Formation energy of AlIn3P4 (I-42m) as a function of share of In replaced by Ga

This search looks for the share of In replaced by Ga that gives AlIn3P4 (I-42m) a formation energy of −0.4502 eV/atom, with a tolerance of 0.0070 eV/atom. All runs use PBEsol in Quantum ESPRESSO. The available settings are limited to 0, 16.7, 66.7, 83.3 and 100 %.

The run at 66.7 % comes first and gives −0.3878 eV/atom. This is too high, and one run does not show which way to go. A second run at 83.3 % gives −0.4159 eV/atom.

Still short of the target after a step in the right direction, the search moves on to 100 %: −0.4476 eV/atom. The target of −0.4502 eV/atom is met within the tolerance, and the search is complete.